To find the biaxial strain in the (001) plane at which KMgF3 (cubic perovskite) attains a volume per atom of 13.04 Å³, within 0.02 Å³, we performed a series of WC calculations with Quantum ESPRESSO. Since runs are possible only at 0, +0.8, +1.6 and +2.4 %, the answer is restricted to these values.

We began at 0 %, where the calculation yields 12.73 Å³. It is known that stretching a crystal usually gives it more volume. As the current result was too low, this pointed to +0.8 % as the next setting, and the run there gave 12.88 Å³. From a linear estimate through the previous two runs, the target should lie at about +1.65 %. The closest setting that can be used is +1.6 %, and it gives 13.03 Å³. The result is thus within the tolerance, and the search concluded after three runs in total.